### Selecting from crystals that contain nitrogen by band gap

We seek a crystal among 9 crystals that contain nitrogen with a band gap of 0.429 eV, within 0.080 eV. The band gap is computed for one candidate at a time. The calculations use PBEsol in GPAW. Before these calculations, the structures had been relaxed with PBE. The table below lists the known mean atomic mass of each candidate.

\begin{tabular}{lrr}
\hline
candidate & structure & mean atomic mass (u) \\
\hline
ScAlN2 & Cm & 25.0 \\
Zr3Si3N8 & Pm & 33.6 \\
Y3Sc2InN6 & P3m1 & 46.3 \\
Zr2HfN3 & I4/mmm & 67.2 \\
YSc2GaN4 & P4mm & 38.1 \\
Be2GaN2Cl & P-6m2 & 25.2 \\
Tl3Se2SN & Cm & 116.7 \\
NbMoN2 & P-3m1 & 54.2 \\
RbScNiN2 & P-4m2 & 43.4 \\
\hline
\end{tabular}

We limit the rule to crystals that contain nitrogen. For these, earlier results show that a higher mean atomic mass mostly means a smaller band gap. The next candidate is chosen accordingly.

We start with Zr2HfN3. The result is 0.000 eV.

The value is too low. We choose Y3Sc2InN6, whose mean atomic mass is lower, at 46.3 u. It returns 0.439 eV.

This crystal is the one we were looking for. The search ends.